Which of 12 crystals of space group Cm that contain phosphorus has a band gap of 0.397 eV, within 0.060 eV? To answer this, the band gap is calculated for one candidate at a time with PBE in Quantum ESPRESSO 7.5. The mean atomic mass is already known for every candidate and is listed below.

| candidate | mean atomic mass (u) |
|---|---|
| In3BAs2P2 | 71 |
| Al2In4As3P3 | 69 |
| Al5InAs3P3 | 47 |
| Al2In3As2P3 | 64 |
| Al5GaAs4P2 | 47 |
| Al3Ga2InP6 | 43 |
| Ga3In2P5 | 59 |
| Ga7SbAs7P | 73 |
| Al4Ga2InAs6P | 60 |
| Ga5Sb2As2P | 77 |
| Al5In2As6P | 60 |
| AlGa3In2P6 | 54 |

Guided by earlier results for crystals of space group Cm that contain phosphorus, in which a higher mean atomic mass mostly came with a smaller band gap, the search picks its candidates accordingly.

1. The first candidate is Ga5Sb2As2P, with a calculated band gap of 0.000 eV.
2. Because the last result is too low, Al2In4As3P3 is chosen next for its lower mean atomic mass, 69 u. It yields 0.385 eV.

With this value inside the tolerance, the search is complete after two runs.